# Density of Si4Ge2SnC3 (R3m) as a function of pressure

The task is to determine the pressure at which the density of Si4Ge2SnC3 (R3m) reaches 4.409 g/cm³, within 0.008 g/cm³. This is addressed by calculations with GFN1-xTB in tblite 0.8.0. Calculations are available only at the following settings: 0, 1.5, 3 and 4.5 GPa.

The starting point is 1.5 GPa. The result there is 4.356 g/cm³.

The value so far is too low. Since pressure raises the density, the next run uses 4.5 GPa, which gives 4.463 g/cm³.

Using a linear estimate from the last two runs, the target lies at about 3.0 GPa. The nearest available setting, 3 GPa, gives 4.411 g/cm³.

This meets the tolerance, and the search is complete after three runs.